Picking one of the crystals that contain tungsten by its formation energy

The goal is a formation energy of -0.33 eV/atom, within 0.05 eV/atom. The candidates are 13 crystals that contain tungsten. We calculate them one after the other with r2SCAN+rVV10, using VASP 6.6.1. Earlier calculations provide one more number per candidate, the mean nearest-neighbour distance. See the table.

```
candidate          mean nearest-neighbour distance (Å)
NbWS4 (P-6m2)                                    2.443
WSeS (P-3m1)                                     2.449
WMo3Te3Se3S2 (Pm)                                2.536
Hg2WO4 (C2/c)                                    1.936
W2Te3Se (P3m1)                                   2.667
W2Se3S (P2_1/m)                                  2.467
WMoO6 (Pmn2_1)                                   1.776
WMoTe2S2 (P-6m2)                                 2.575
WTeSe (P6_3mc)                                   2.605
AgW2 (Fmmm)                                      2.696
W4Te7Se (Pm)                                     2.679
WMoSi4 (P4/mmm)                                  2.585
WMo3Te7S (Pm)                                    2.685
```

For crystals that contain tungsten, earlier results show that a larger mean nearest-neighbour distance mostly goes with a higher formation energy. We use this to pick the next candidate.

The search begins with WMoTe2S2, which gives -0.48 eV/atom.

This falls short. We try W2Te3Se, with a larger mean nearest-neighbour distance of 2.667 Å. It gives -0.19 eV/atom.

A linear estimate from the last two results gives a mean nearest-neighbour distance of about 2.623 Å. Among the crystals left, WTeSe is nearest, at 2.605 Å. It gives -0.31 eV/atom.

This matches the target of -0.33 eV/atom. The search ends here.